Calculations with LDA in Quantum ESPRESSO were used to determine the pressure at which the band gap of ZrTi3O8 (P-4m2) reaches 1.987 eV, within 0.005 eV. Prior to these calculations, all structures were relaxed with PBE. No settings other than 0, 4, 8, 12 and 16 GPa were considered in the calculations.

First, a run at 16 GPa is performed, giving 1.891 eV.

A value that was too low was obtained in the first run, which used one of the two extreme settings. The remaining candidates all lay on one side, and 8 GPa was taken next. The result was 1.955 eV.

The target is estimated at about 4.0 GPa by a straight line through the two latest runs. The nearest setting that can be used is 4 GPa, and it gives 1.976 eV.

Since the target was approached but not reached, the setting is moved further, to 0 GPa. This gives 1.990 eV.

The deviation from the target is within the tolerance. The search was therefore closed.

An interpolation between the runs gives about 0.86 GPa for exactly 1.987 eV.